## Co2P (Pnma) and its lattice parameter b: a scan of share of P replaced by As

The aim is to find the share of P replaced by As at which the lattice parameter b of Co2P (Pnma) reaches 3.55 Å, to within 0.02 Å. This is determined from calculations with PBEsol in VASP. The settings open to calculation are limited to 0, 25, 75 and 100 %.

Starting at 25 %, the result is 3.50 Å. The value is below the target. One run alone does not indicate the direction, so a second is made at 75 %, giving 3.58 Å. The search ends without a match. Settings 25 % and 75 % are neighbours whose results bracket 3.55 Å, yet both fall outside the tolerance. Of the two, 75 % comes closest at 3.58 Å. Linear interpolation puts the target at roughly 56 %.